## Screening sheets that contain zinc by density of states near the Fermi level

We search 10 sheets that contain zinc for one with a density of states near the Fermi level of 0.36 states/eV per atom, within 0.01 states/eV per atom, and calculate the density of states near the Fermi level with PBEsol in GPAW 26.7.0 for one candidate at a time.

For each candidate, the mean nearest-neighbour distance is already known from earlier calculations:

\begin{tabular}{lr}
\hline
candidate & mean nearest-neighbour distance (Å) \\
\hline
Zn3FeBr8 & 2.5927 \\
ZnGeSe3 & 2.5146 \\
ZnSiSe3 & 2.4516 \\
ZnIn2O4 & 2.0359 \\
ZnFePBr & 2.3774 \\
ZnAl2Se4 & 2.3965 \\
ZnAl2Te4 & 2.6284 \\
Zn2TeSe & 2.5885 \\
ZnSiS3 & 2.2998 \\
ZnAl2O4 & 1.8014 \\
\hline
\end{tabular}

For sheets that contain zinc, earlier results show that the density of states near the Fermi level mostly rises with the mean nearest-neighbour distance, with a larger mean nearest-neighbour distance giving a higher density of states near the Fermi level. This steers the search.

We start with ZnFePBr, which gives 0.51 states/eV per atom. We are above the target and move to a smaller mean nearest-neighbour distance: ZnIn2O4, at 2.0359 Å, yields 0.16 states/eV per atom. The linear estimate through the last two points is a mean nearest-neighbour distance of 2.2310 Å. The nearest candidate still open is ZnSiS3, with 2.2998 Å. The result is 0.22 states/eV per atom. After three runs, the search stops here. The results point to a mean nearest-neighbour distance between 2.2998 Å and 2.3774 Å for the wanted crystal, yet no untried candidate lies in that interval. The nearest value comes from ZnSiS3, with 0.22 states/eV per atom.